### Searching films that contain indium for a chosen surface energy

Which of 11 films that contain indium has a surface energy of 0.905 J/m², within 0.030 J/m²? We calculate the surface energy for one candidate at a time with PBE in Quantum ESPRESSO 7.5.

Earlier calculations give the mean nearest-neighbour distance of each candidate:

\begin{tabular}{lrrr}
\hline
candidate & crystal structure & film & mean nearest-neighbour distance (Å) \\
\hline
In3Ru(001) & P4\_2/mnm & 3.7 Å & 2.7179 \\
InCuSeS(11-20) & R3m & 6.0 Å & 2.3599 \\
Ba4In2Te2S5(100) & P4/mbm & 4.2 Å & 2.7533 \\
InBi(001) & P4/nmm & 20.1 Å & 3.1265 \\
Al2InP3(100) & Cmc2\_1 & 12.0 Å & 2.3842 \\
InAlN2(010) & Pmn2\_1 & 17.7 Å & 1.9621 \\
In4NiAg(100) & I422 & 10.2 Å & 2.7043 \\
LiInO(110) & P4/mmm & 6.4 Å & 2.1275 \\
ScInN2(110) & P4/mmm & 6.9 Å & 2.2459 \\
In2O3(10-11) & R-3c & 6.9 Å & 2.1272 \\
In2AuSn2(001) & C2/m & 12.7 Å & 2.9763 \\
\hline
\end{tabular}

Among films that contain indium, those with a larger mean nearest-neighbour distance mostly have a lower surface energy, according to earlier results. The search follows this.

First comes In2AuSn2(001), with a result of 0.333 J/m². The value is too low. Next comes In4NiAg(100), whose mean nearest-neighbour distance is smaller, at 2.7043 Å. It gives 0.481 J/m². Since the value is too low, the next candidate has a smaller mean nearest-neighbour distance. That is Al2InP3(100), with 2.3842 Å. Its result is 0.769 J/m². With a straight line through the last two results, we expect the target near a mean nearest-neighbour distance of 2.2330 Å. We take ScInN2(110) (2.2459 Å) and get 0.884 J/m². This is the crystal we looked for.